### Lattice parameter a of In4SbAsP2 (Pmm2) and the share of In replaced by Al required for a given value

The lattice parameter a of In4SbAsP2 (Pmm2) is to be brought to 4.25 Å, within 0.01 Å, by adjusting the share of In replaced by Al. Each run is a PBEsol calculation in the unnamed plane-wave code. Results can be obtained at 0, 25, 50, 75 and 100 % and at no other setting.

Starting at 100 %, one obtains 4.02 Å. The search began at the end of the range. That first value was too low. So the remaining settings all lie on one side. Next comes 50 %, which gives 4.18 Å. A straight line through the last two runs reaches the target at about 28 %. The nearest available setting, 25 %, gives 4.25 Å. The search concludes at 25 %, where the value of 4.25 Å satisfies the target of 4.25 Å, after three runs.

The complete sequence of runs is tabulated below.

| share replaced (%) | a (Å) |
|---|---|
| 100 | 4.02 |
| 50 | 4.18 |
| 25 | 4.25 |